This page records a search among 13 crystals of space group C2/m that contain germanium for a band gap of 0.49 eV (tolerance 0.10 eV). Each candidate was calculated individually with PBE as implemented in Quantum ESPRESSO 7.5.

The following table gives the previously known mean atomic mass for every candidate.

<table>
<tr><th>candidate</th><th>mean atomic mass (u)</th></tr>
<tr><td>SiGe3O8</td><td>31.2</td></tr>
<tr><td>Sc4GeO8</td><td>29.3</td></tr>
<tr><td>Ge3SnO8</td><td>38.7</td></tr>
<tr><td>Ta4Ge3</td><td>134.5</td></tr>
<tr><td>CoGe</td><td>65.8</td></tr>
<tr><td>SiGe2</td><td>57.8</td></tr>
<tr><td>WSiGe</td><td>94.9</td></tr>
<tr><td>ZrSi3Ge2N8</td><td>30.9</td></tr>
<tr><td>MgGeO3</td><td>29.0</td></tr>
<tr><td>Si3Ge</td><td>39.2</td></tr>
<tr><td>SiGeSn2</td><td>84.5</td></tr>
<tr><td>Mo3Si4Ge2</td><td>60.6</td></tr>
<tr><td>Si6GeSnO16</td><td>25.7</td></tr>
</table>

The selection is guided by earlier results for crystals of space group C2/m that contain germanium: in these, a higher mean atomic mass mostly goes with a smaller band gap.

The first candidate is Ge3SnO8, whose band gap comes out as 0.85 eV. To lower the result, a candidate with a higher mean atomic mass is needed. Si3Ge, at 39.2 u, gives 0.52 eV. The result falls within the tolerance, so this crystal is the one that was looked for, and the search ends after two runs.